### Shear strain between [1-100] and [0001] required for a target band gap in GaN (wurtzite)

This memo describes a search for the shear strain between [1-100] and [0001] at which GaN (wurtzite) has a band gap of 2.012 eV, within 0.007 eV. Each run is a calculation with LDA in GPAW 26.7.0. Structural relaxation was done in advance with PBEsol, and these calculations start from the relaxed structures. Only the settings 0, +1.5, +3 and +4.5 % can be used for the calculations.

The search begins at 0 %. The result is 2.092 eV. The starting setting sat at the edge of what is available, and the value it produced is too high. That leaves only settings on one side. Running +1.5 % next gives 2.062 eV.

A straight line through the last two runs reaches the target at about +4.0 %. The nearest available setting is +4.5 %, which gives 1.961 eV. Drawing a straight line through the last two results gives about +3.0 % for the target. The closest setting that can be run is +3 %. It gives 2.014 eV. The value falls within the tolerance of the target, which completes the search in four runs.